I went looking among 15 crystals that contain aluminium for one with a band gap of 1.5 eV (tolerance 0.1 eV), running FLEUR with PBEsol on one candidate after another. The crystal structures I started from were relaxed with r2SCAN.

The mean atomic mass is already known for every candidate, and I list it below.

```
candidate     structure  mean atomic mass (u)
HfAlAu     half-Heusler                   134
Al5W               R-3c                    53
Al2O3              R-3c                    20
AlP         zinc blende                    29
Sc3AlN4            C2/m                    27
AlMoB              Cmcm                    45
LaAlGe           I4_1md                    80
AlCuSO             P2/m                    35
Al2BP3             P3m1                    26
Ti2AlMo         Heusler                    55
AlGaRu2         Heusler                    75
Ti2AlCu            Pmmm                    47
ScAlBN3           P-3m1                    21
Al10CuW             R-3                    43
Ca2TaAlO6         Fm-3m                    38
```

The choice was guided by earlier results on crystals that contain aluminium: those with a higher mean atomic mass mostly have a smaller band gap.

1. The first crystal I calculated was Ti2AlMo, which gave 0.0 eV.
2. Too low. Next I took AlP, whose mean atomic mass is lower (29 u), and got 1.5 eV.

So this is the crystal I was looking for, and I stopped after two runs.